We want the biaxial strain in the (0001) plane at which AlGaSbP (R3m) has a density of 4.168 g/cm³, to within 0.008 g/cm³. The runs use MACE-MPA-0 in MACE. The available settings are -1, 0, +1 and +2 %. There are no runs at any other setting.

At −1 %, the result is 4.224 g/cm³. The value so far is too high. Since stretching a crystal usually lowers its density, the next setting to try is +1 %, on the side that this points to. It gives 4.112 g/cm³. A linear estimate from the last two runs gives about 0.0 %. The closest available setting is 0 %, and it gives 4.168 g/cm³. That is within the tolerance, so the search stops here.

The table below repeats each run from the text above, in chronological order.

| strain (%) | density (g/cm³) |
|---|---|
| −1 | 4.224 |
| 1 | 4.112 |
| 0 | 4.168 |